Which of 10 point defects in crystals that contain aluminium has a substitution energy of 5.3 eV, within 0.2 eV? We calculate the substitution energy with LDA in Quantum ESPRESSO, one candidate at a time. From earlier calculations, each candidate has the following change in volume per atom:

| candidate | crystal structure | defect | change in volume (%) |
|---|---|---|---|
| Al2O3 | C2/m | Zr-doped, cell of 30 atoms | 2.87 |
| Al2SbAs | R3m | Zn-doped, cell of 28 atoms | -0.71 |
| TiAl3Mo3 | R3 | V-doped, cell of 35 atoms | -0.57 |
| ScAlN2 | R-3m | Pb-doped, +2% biaxial strain in the (0001) plane, cell of 32 atoms | 1.22 |
| GaAl3As4 | R3m | Pb-doped, cell of 32 atoms | 2.53 |
| Al4Ga2As5P | P3m1 | Si-doped, cell of 36 atoms | -0.01 |
| Sc2AlInN4 | P2/m | Sr-doped, −0.5% biaxial strain in the (001) plane, cell of 32 atoms | 1.65 |
| Sc2AlInO6 | R3 | Ge-doped, cell of 40 atoms | 1.08 |
| AlRu | CsCl type | Au-doped, cell of 32 atoms | 1.15 |
| GaAlN2 | P3m1 | Ge-doped, cell of 36 atoms | 1.11 |

Among point defects in crystals that contain aluminium, a larger change in volume per atom mostly goes with a higher substitution energy, according to earlier results. This guides our next pick.

For V-doped TiAl3Mo3, our first candidate, the substitution energy is 0.1 eV. Since the value lies below the target, we move to a larger change in volume per atom and take Sr-doped Sc2AlInN4, at 1.65 %. It yields 5.8 eV. A linear estimate from the last two results points to a change in volume per atom of about 1.46 %. We take Pb-doped ScAlN2, at 1.22 % the closest remaining candidate, and obtain 8.0 eV. The result for Pb-doped ScAlN2 moves away from the target, against the rule of thumb, so the change in volume per atom does not decide everything. We need a lower value, so we choose Si-doped Al4Ga2As5P, with a smaller change in volume per atom of -0.01 %. Its result is 2.0 eV. Joining the last two results with a straight line, we expect the target near a change in volume per atom of 0.67 %. The nearest candidate left is Ge-doped Sc2AlInO6, with 1.08 %. It yields 5.2 eV. The result lies within the tolerance of the target, which makes this the crystal we seek.